# Screening of crystals that contain sodium by minimum direct gap

Which of 10 crystals that contain sodium has a minimum direct gap of 5.41 eV, within 0.10 eV? The minimum direct gap is calculated with PBE0 in the unnamed plane-wave code for one candidate at a time. Structural relaxation preceded these calculations and was performed with PBE. Each candidate's mean atomic mass is known in advance and appears in the following table.

```
candidate               mean atomic mass (u)
NaScZr2O6 (Amm2)                       34.64
NaZr2BiO6 (Amm2)                       51.04
NaCl (rock salt)                       29.22
NaLaTi4Pb2O12 (P-42m)                  47.99
Cs3Na2Br5 (I4/mmm)                     84.42
Rb3Na2Br5 (I4/mmm)                     70.19
K3Na2Br5 (I4/mmm)                      56.28
Ba2NaLaTi4O12 (P4/mmm)                 41.00
NaLaZr2O6 (Cm)                         44.03
NaCNO (R3m)                            16.25
```

Among crystals that contain sodium, a higher mean atomic mass mostly goes with a smaller value of minimum direct gap, according to earlier results. The search makes use of this.

1. The search starts with NaZr2BiO6, whose minimum direct gap comes out as 5.82 eV.
2. To bring the value down, the next candidate is K3Na2Br5, with a higher mean atomic mass of 56.28 u. Its result is 5.88 eV.
3. With K3Na2Br5, the result moved away from the target. The mean atomic mass is therefore not all that counts, and further candidates are needed. Because the result is too high, Rb3Na2Br5 is calculated next. Its mean atomic mass of 70.19 u is higher, and it yields 5.67 eV.
4. The result lies above the target. The search therefore moves to Cs3Na2Br5, whose mean atomic mass is higher at 84.42 u, and obtains 5.46 eV.

This crystal matches the target 5.41 eV, so the search stops here after four runs.